Selection among crystals of four elements by volume per atom

The question is which of 8 crystals of four elements has a volume per atom of 19.53 Å³, within 0.50 Å³. The volume per atom is calculated for one candidate at a time with LDA in VASP. The table gives the known mean atomic mass for every candidate.

```
candidate          mean atomic mass (u)
AlB3SbN3 (P3m1)                   27.90
Si3Sn2Pb2C3 (R3m)                 77.21
AlB3PN3 (P3m1)                    16.55
Zn2HgSeS2 (Cm)                    79.07
SrGaSiH (P3m1)                    46.61
AlB3AsN3 (P3m1)                   22.04
BaCaTi2O6 (Pm)                    36.91
MgSc4CdS8 (F-43m)                 40.93
```

The choice of candidate follows a rule for crystals of four elements. In earlier results, a higher mean atomic mass mostly came with a larger volume per atom.

1. The search starts with BaCaTi2O6. The result is 11.81 Å³.
2. The value is too low. The search moves to a higher mean atomic mass. For Si3Sn2Pb2C3, with 77.21 u, the result is 17.78 Å³.
3. The result falls short. Next comes Zn2HgSeS2, with a higher mean atomic mass of 79.07 u. The calculation gives 21.49 Å³.

The search ends without a match. The results so far and the rule that guided the search place the wanted mean atomic mass between 77.21 u and 79.07 u. No untried candidate has a mean atomic mass in that range. The closest result was that of Si3Sn2Pb2C3, at 17.78 Å³.